The aim was to find the number of layers at which the minimum direct gap of GaS (P6_3/mmc) reached 3.44 eV, within 0.05 eV. This was done with PBE0@PBE calculations in GPAW. Prior to these calculations, PBE+D3(BJ) had been used to relax the crystal structures. Runs were possible at 1, 2, 3 and 4 layers and at no intermediate or further settings.

Starting at 2 layers, the first result was 3.84 eV.

Too high a value had been obtained, and with only one run the direction was unclear. At 1 layer, the second run gave 4.42 eV.

The change had been in the wrong direction, so 3 layers, on the opposite side, was tried next and gave 3.59 eV.

The last step had gone the right way but not far enough, so the next run was made further on, at 4 layers. It gave 3.46 eV.

This met the target within the tolerance, which concluded the search.